We ask at which biaxial strain in the (001) plane the mean nearest-neighbour distance of Sn4Te3Se (P4/mmm) reaches 2.9621 Å, within 0.0050 Å. We answer this with PBEsol calculations in VASP 6.6.1. Calculations are available only at -4.5, -3, -1.5 and 0 %.

At 0 %, the first calculation yields 3.0607 Å. The current result is too high. It is known that stretching a crystal usually moves its atoms apart. This points to -1.5 %, which yields 3.0321 Å. A straight line through the last two runs reaches the target near -5.2 %. The nearest available setting is -4.5 %. It gives 2.9641 Å. With this result inside the tolerance, the search stops.